Our question is this: which biaxial strain in the (110) plane brings the density of TiAl8NiCu2 (P422) to 4.00 g/cm³, to within 0.01 g/cm³? To find out, we run calculations with SevenNet-l3i5 in SevenNet 0.13.0. We can only run the calculations at the following settings: -2.4, -1.2, 0, +1.2 and +2.4 %. Values in between are not available.

The calculation at −1.2 % comes first and gives 4.05 g/cm³. The value so far is too high. Since stretching a crystal usually lowers its density, the next run uses +1.2 %, and it gives 3.96 g/cm³. The linear estimate from the last two runs is about +0.1 %. The closest setting we can use is 0 %, which gives 4.00 g/cm³. We have hit the target of 4.00 g/cm³ closely enough, so no more runs are needed. In total the search took three runs.